Among 14 crystals of space group P3m1, one is sought whose volume per atom is 10.723 Å³ within 0.900 Å³. Calculations with PET-OMat-S in UPET 0.3.1 are run on one candidate after another. For guidance, here is the known mean atomic mass of each candidate.

| candidate | mean atomic mass (u) |
|---|---|
| GaIn2SbAs2 | 95.2 |
| In4SbAs3 | 100.7 |
| RuRe | 143.6 |
| CeTeO | 94.6 |
| AlIn2Sb2P | 88.5 |
| MgCdSn2O4 | 54.8 |
| Lu3ScOs8 | 174.3 |
| ZrHfTiN3 | 59.9 |
| Ti2NbVCr2N6 | 35.6 |
| ZnPbTeSe | 119.8 |
| GaNiCu | 64.0 |
| CoCu4O5 | 39.3 |
| Si7GeC8 | 22.8 |
| Cd3Te2S | 104.1 |

The choice is guided by earlier results for crystals of space group P3m1. There, crystals with a higher mean atomic mass mostly had a larger volume per atom.

The first candidate is ZnPbTeSe. Its volume per atom comes out at 34.892 Å³.

Since the result is too high, we turn to Si7GeC8, which has a lower mean atomic mass (22.8 u). It gives 10.695 Å³.

This is the one. No further candidates are needed.